To find which of 10 films with (010) faces that contain molybdenum has a work function of 4.53 eV within 0.03 eV, candidates are calculated one at a time with PBEsol in VASP.

The following values of mean nearest-neighbour distance come from earlier calculations on the candidates.

| candidate | crystal structure | film | mean nearest-neighbour distance (Å) |
|---|---|---|---|
| TiMo3N2(010) | Imm2 | 8.4 Å | 2.046 |
| TaWMo3(010) | Cm | 8.9 Å | 2.650 |
| ZrIr2MoSi2(010) | Pmc2_1 | 21.7 Å | 2.468 |
| Ta2WMo(010) | Immm | 4.6 Å | 2.650 |
| TaW2Mo(010) | Cmm2 | 4.5 Å | 2.581 |
| HfMoAs4(010) | Cm | 8.4 Å | 2.547 |
| FeMo(010) | Cmme | 4.2 Å | 2.415 |
| WMo(010) | Cmmm | 4.4 Å | 2.570 |
| Ta2WMoSi8(010) | Cmm2 | 4.0 Å | 2.491 |
| WMo3(010) | Cmmm | 6.7 Å | 2.650 |

Among films with (010) faces that contain molybdenum, a larger mean nearest-neighbour distance has mostly gone with a larger work function in earlier results, and the search uses this as a guide.

First, TaW2Mo(010) is calculated. Its work function is 4.68 eV. Too high, so Ta2WMoSi8(010) is tried next, with a smaller mean nearest-neighbour distance of 2.491 Å. Its result is 4.46 eV. A linear estimate places the target at a mean nearest-neighbour distance of about 2.520 Å. The nearest candidate still available is HfMoAs4(010), with 2.547 Å, and its result is 4.50 eV. Since the value is within the tolerance, this crystal is the answer, and no further crystals need to be checked.